### Matching a wanted maximum zone-centre phonon frequency without LO shift within crystals that contain vanadium

This section looks for a maximum zone-centre phonon frequency without LO shift of 267 cm⁻¹, within 20 cm⁻¹, among 11 crystals that contain vanadium. We compute the maximum zone-centre phonon frequency without LO shift of each candidate separately, with LDA in SIESTA.

The table below gives the bulk modulus of every candidate. These values come from earlier calculations.

| candidate | structure | bulk modulus (GPa) |
|---|---|---|
| Sr2VAlO6 | Fm-3m | 198.1 |
| TaVN2 | P-3m1 | 365.9 |
| NbVN2 | P-3m1 | 355.9 |
| V4CN3 | Cmmm | 345.3 |
| VRuSi | half-Heusler | 196.4 |
| VCoSi | half-Heusler | 218.8 |
| VIrSi | half-Heusler | 225.5 |
| VFeSb | half-Heusler | 205.2 |
| TiVN2 | P-3m1 | 327.3 |
| VWN2 | P-3m1 | 400.5 |
| VGe2Sb | R3m | 72.1 |

Among crystals that contain vanadium, earlier results link a higher bulk modulus to a higher maximum zone-centre phonon frequency without LO shift in most cases. This guides the search.

The search begins with VRuSi, which gives a maximum zone-centre phonon frequency without LO shift of 299 cm⁻¹. Too high. The next candidate should have a lower bulk modulus. VGe2Sb, at 72.1 GPa, gives 264 cm⁻¹. The crystal matches the target within the tolerance. The search ends.